Which of 10 crystals of space group Imm2 had a band gap of 2.60 eV, within 0.10 eV? To find out, we calculated the band gap of one candidate at a time, using PBE+D3(BJ) in GPAW. As a first step, done beforehand, the crystal structures had been relaxed with PBEsol.

We already had the mean atomic mass of all candidates, as shown in the table below.

```
candidate,mean atomic mass (u)
Ga2InAsP2,65.2
Cu2GeSe3,72.8
Al2GaP3,36.1
GaIn2BiSb2,125.3
Mg2GeH2O5,20.3
Ga2InSb2As,95.5
AlGa2N3,34.7
AlIn2AsN2,59.9
Al3AsP2,36.3
GaIn4Sb5,113.8
```

Among crystals of space group Imm2, a higher mean atomic mass had mostly gone together with a smaller band gap in earlier results. This pattern helped us decide which candidate to try. We started with Ga2InAsP2. Its band gap was 0.78 eV. This was too low, so next we chose a crystal with a lower mean atomic mass: Mg2GeH2O5, whose mean atomic mass is 20.3 u. It gave 3.81 eV. A straight line through the last two results gave about 38.2 u for the mean atomic mass we needed. The closest candidate still available was Al3AsP2, at 36.3 u, and it gave 1.46 eV. The last two results defined a straight line, which met the target at a mean atomic mass of about 28.5 u. We chose AlGa2N3 (34.7 u) as the closest match and obtained 2.57 eV. This was the crystal we had been looking for, so the search stopped here.